At which biaxial strain in the (0001) plane does the strain normal to the plane of Co3NiSi4 (R3) come to 1.320 %, within 0.200 %? This is found out here by a series of calculations with WC, carried out in SIESTA. Runs are restricted to a fixed set of settings, namely -3, -1.5, +1.5 and +3 %.

The search is started at +3 %, where -2.041 % is obtained.

The result obtained so far is too low. This can be corrected by using the fact that a crystal that is stretched in a plane usually gets thinner across it. On that basis -1.5 % is chosen, giving 1.180 %.

This is within the tolerance, so the search is complete.